The aim is to find the strain along [001] under uniaxial stress that brings the density of states near the Fermi level of HfWO4 (P4/mmm) to 0.61 states/eV per atom, within 0.01 states/eV per atom. We answer this with revPBE in GPAW. The geometries stem from an earlier relaxation at the PBEsol level. The available settings are limited to -1.5, -0.75, 0, +0.75 and +1.5 %.

The first run, at 0 %, gives 0.68 states/eV per atom. The value exceeds the target. To find the direction, we run a second calculation at +1.5 %, which gives 0.77 states/eV per atom. The last two runs define a straight line that meets the target at about −1.17 %. We therefore calculate at −1.5 %, the nearest option, which gives 0.60 states/eV per atom. This satisfies the tolerance, and the search concludes.